This search covers 15 crystals that contain antimony. The goal is a longitudinal speed of sound of 4.73 km/s, within 0.10 km/s. Each candidate is calculated in turn with PET-OMat-S in UPET 0.3.1. The following values of the mean nearest-neighbour distance were calculated earlier. There is one per candidate.

```
candidate	mean nearest-neighbour distance (Å)
K3Zn2HgSb3 (R32)	3.0262
LuY3Ni4Sb4 (P-43m)	2.7312
Al3GaSbAs3 (Imm2)	2.5107
AlIn2Sb2P (P3m1)	2.6203
Li8V2SbAsO12 (C2)	1.9988
InSb (wurtzite)	2.8717
SrHfSb2Te2 (P4mm)	3.0864
ZnSiSbAs (Pc)	2.4724
Al2In2SbP3 (Amm2)	2.4887
LiCdSb (P6_3mc)	2.8931
AlSb2P3 (P-3m1)	2.6937
GaSbO4 (C2/m)	1.9295
Al2GaInSb4 (P-42m)	2.7266
Al5Sb3As2 (I-4m2)	2.5871
TaNb3Ge4Bi2Sb2 (I4mm)	2.7977
```

For crystals that contain antimony, earlier data link mean nearest-neighbour distance and longitudinal speed of sound in opposite directions. A larger mean nearest-neighbour distance mostly comes with a lower longitudinal speed of sound. The search follows this link.

1. Candidate one is InSb. Its calculated longitudinal speed of sound is 3.49 km/s.
2. This is too low. So a crystal with a smaller mean nearest-neighbour distance is next: Al2In2SbP3, with 2.4887 Å. It gives 5.00 km/s.
3. By a straight line through the last two results, the target lies near a mean nearest-neighbour distance of 2.5572 Å. The next candidate is Al5Sb3As2, with 2.5871 Å. It gives 4.97 km/s.
4. This lies above the target. Next is AlSb2P3, whose mean nearest-neighbour distance is larger, at 2.6937 Å. Its result is 5.30 km/s.
5. The result for AlSb2P3 moved away from the target, against the rule of thumb. So the mean nearest-neighbour distance is not all that counts. The search goes on. Since the value was above the target, TaNb3Ge4Bi2Sb2 was tried next, with a larger mean nearest-neighbour distance of 2.7977 Å. The result was 4.62 km/s.
6. A straight line through the last two results puts the target at a mean nearest-neighbour distance of about 2.7809 Å. Of the crystals left, LuY3Ni4Sb4 comes nearest, with 2.7312 Å. It gives 4.77 km/s.

This crystal meets the target. No further candidates were checked.